Tuning the band gap of Si3N4 (P31c) by biaxial strain in the (0001) plane

The task is to find the biaxial strain in the (0001) plane at which the band gap of Si3N4 (P31c) reaches 5.097 eV, within 0.030 eV. This is determined by calculations with PBE+D3 in SIESTA. All calculations used geometries relaxed beforehand with PBE. Runs are limited to -3, -2, -1 and 0 %.

The search starts at -1 %, with a result of 4.757 eV.

The value lies below the target. To fix the direction, a further run at 0 % is made. It gives 4.581 eV.

The linear estimate is -2.9 %. The next run is therefore at -3 %, and it gives 5.093 eV.

This is within the tolerance, and the search ends.